Determination of the pressure at which AlGa2N3 (P3m1) attains a target volume per atom

The question addressed was at which pressure the volume per atom of AlGa2N3 (P3m1) attains 11.4 Å³, within 0.1 Å³. It was answered by PBE calculations performed with VASP 6.6.1. The accessible settings are restricted to 0, 3, 6 and 12 GPa, and no runs are possible at any other value.

The starting point was 6 GPa, for which 11.0 Å³ was found. So far the result is too low. It is known that pressure lowers the volume per atom. Accordingly, 0 GPa is chosen as the next setting, and 11.4 Å³ is obtained. The target is reached at 0 GPa, with 11.4 Å³. The search was thus completed after two runs.